Let's search 12 point defects in crystals that contain lead for one whose defect formation energy comes to 4.449 eV, within 0.400 eV, calculating one candidate at a time with PBEsol in the unnamed plane-wave code. We can write down the outward shift of the neighbours for each candidate, since earlier calculations already give it:

| candidate | crystal structure | defect | mean outward shift of neighbours (Å) |
|---|---|---|---|
| ZnPdRuPb | P4mm | Pb-on-Ru antisite, cell of 32 atoms | 0.15 |
| CaHf2PbO6 | Imm2 | Ca-on-Pb antisite, cell of 40 atoms | −0.13 |
| Ca3La3Pb2 | R-3m | La vacancy, cell of 31 atoms | −0.14 |
| TiSnPb2O6 | P4mm | Pb vacancy, cell of 39 atoms | 0.19 |
| Ba2CaNb4PbO12 | I4/mmm | Nb vacancy, cell of 39 atoms | 0.13 |
| ZrTi2Pb3O9 | Cm | Pb-on-Ti antisite (5-fold site), cell of 30 atoms | 0.16 |
| CaRuPb2O6 | R-3 | Ca-on-Pb antisite, cell of 30 atoms | −0.04 |
| CaMo2PbO8 | I-4 | Ca-on-Mo antisite (site 2 of 2), cell of 24 atoms | 0.45 |
| CdPbAs2 | I-42d | Cd vacancy, cell of 31 atoms | −0.48 |
| ScNbPb2O6 | Amm2 | O vacancy (next to 1 Nb), cell of 29 atoms | 0.31 |
| MgPbTeSe | R3m | Te-on-Mg antisite, cell of 28 atoms | 0.18 |
| Pb6Te2Se3S | P3m1 | S-on-Se antisite (site 1 of 3), cell of 48 atoms | −0.06 |

So for point defects in crystals that contain lead, earlier results say the outward shift of the neighbours and the defect formation energy mostly rise together. A larger outward shift of the neighbours tends to mean a higher defect formation energy, and we pick on that basis.

First up is the Te-on-Mg antisite in MgPbTeSe, at 2.985 eV. The result lies below the target. The next candidate therefore has a larger outward shift of the neighbours, namely the O vacancy in ScNbPb2O6 at 0.31 Å, and gives 5.107 eV. A linear estimate from the last two results suggests an outward shift of the neighbours of roughly 0.27 Å. The nearest remaining candidate is the Pb vacancy in TiSnPb2O6, with 0.19 Å, and it gives 4.407 eV. So this is the crystal we were looking for.